Finding a wanted linear thermal expansion coefficient at 300 K among crystals of two elements

The aim is to find, among 13 crystals of two elements, a crystal whose linear thermal expansion coefficient at 300 K is 14.05 ×10⁻⁶/K within 0.70 ×10⁻⁶/K. We use PBEsol in Quantum ESPRESSO and calculate one candidate at a time. For each candidate the shear modulus is already known from earlier calculations:

| candidate | structure | shear modulus (GPa) |
|---|---|---|
| SiGe | Pmma | 56 |
| InAg3 | Cu3Au type | 27 |
| InTe | Immm | 26 |
| PtAs2 | Pa-3 | 92 |
| LaY | P4/mmm | 21 |
| HfB2 | P6/mmm | 256 |
| HfAl3 | Cu3Au type | 69 |
| Na2S | antifluorite | 18 |
| ReSi | P2_13 | 106 |
| AlF3 | R-3c | 60 |
| BeRh | CsCl type | 114 |
| YAu2 | I4/mmm | 43 |
| CuAu3 | Cu3Au type | 37 |

In earlier results for crystals of two elements, a higher shear modulus usually came with a smaller linear thermal expansion coefficient at 300 K. The search makes use of this.

First we calculate YAu2 and obtain 13.15 ×10⁻⁶/K.

This is too low, so we go to a crystal with a lower shear modulus: CuAu3, whose shear modulus is 37 GPa. It gives 14.46 ×10⁻⁶/K.

So this is the crystal that matches the target of 14.05 ×10⁻⁶/K, and the search ends.